At what strain along a shortest lattice vector under uniaxial stress does the film height of GeBiSbTe4 (single layer) come to 10.96 Å, within 0.01 Å? Calculations with PBE in GPAW 26.7.0 will settle this. It is worth stating the constraint explicitly: the only settings available for runs are 0, +0.75, +1.5 and +3 %.

We begin at +0.75 % and obtain 10.93 Å. The result lies below the target, and one run alone does not tell us the direction. At +1.5 % we get 10.91 Å. A straight line through the last two runs reaches the target at about -0.38 %. The nearest available setting is 0 %, and it gives 10.96 Å. This result is within the tolerance, so the search is finished.